The search for a specified formation energy among crystals that contain hafnium

Which of 11 crystals that contain hafnium has a formation energy of −3.0145 eV/atom, to within 0.1000 eV/atom? To answer this, the formation energy is calculated for one candidate at a time, with PBEsol in VASP.

Previous calculations provide the volume per atom of each candidate, and the table below gathers them together.

```
candidate          volume per atom (Å³)
HfNb2Si6 (C222)                  14.811
CaHfAl2O6 (Imm2)                  9.880
CeHfO4 (C2/c)                    12.468
HfIr2WO8 (Pmmm)                  11.274
KLaHf2O6 (P4/mmm)                13.578
MgHfSi (P6_3/mmc)                17.334
ScZrHf2 (Pmm2)                   22.020
MgHfAl2O6 (I-42m)                 9.331
HfPbO3 (R3m)                     14.096
HfNb5B4 (P4/m)                   12.652
HfNbRuN3 (P3m1)                  10.365
```

The choice is guided by earlier results for crystals that contain hafnium, in which those with a larger volume per atom mostly have a higher formation energy as well.

First, HfNb5B4 is calculated, giving −0.6600 eV/atom.

The result is above the target. We therefore move to a smaller volume per atom and take MgHfAl2O6 (9.331 Å³), which gives −2.9750 eV/atom.

The result fits the target, so this is the crystal in question. In all, two runs were made.